This part of the report searches for the thickness of a film with (11-20) faces that gives Al2PN (P3m1) a minimum direct gap of 1.126 eV, within 0.030 eV, based on calculations with PBE in the unnamed plane-wave code. Only the settings 5.2, 7, 8.7 and 10.5 Å were available for the runs.

A first run was made at 10.5 Å and gave 0.970 eV. A value below the target was obtained in the first run, which used a setting at one end of the range. The search is therefore continued on the one remaining side, with 8.7 Å. The result is 1.109 eV. That is within the tolerance, so this run concluded the search.